Our aim is to tune the strain along [010] under uniaxial stress until the uniaxial stress of AlGaIn8As10 (Cm) equals 1.504 GPa within 0.200 GPa, with every step computed using r2SCAN in VASP. The settings available for the runs are limited to -2, -1, +1 and +2 %.

Starting at +1 %, we obtain 0.846 GPa. The result up to this point is too low. It is known that more stretching needs more tensile stress, so the setting has to be shifted accordingly, and with +2 % the calculation gives 1.644 GPa. Since this is within the tolerance, no further runs are needed, and the search ends after two runs.